At which strain along [100] under uniaxial stress does the transverse strain of CoIr3Ru2 (Amm2) come to 0.237 %, within 0.050 %? PBEsol calculations in VASP 6.6.1 were used to find out. Runs were possible only at -2, -1, +1 and +2 %.

A first calculation at +2 % returned -0.479 %. It was known that a crystal that is stretched in one direction usually shrinks across it. As the current value was too low, the search moved to +1 %, which gave -0.247 %. The last two runs, joined by a straight line, indicated about -1.1 %. At -1 %, the closest available, the result was 0.268 %. The tolerance was met, and the search ended here.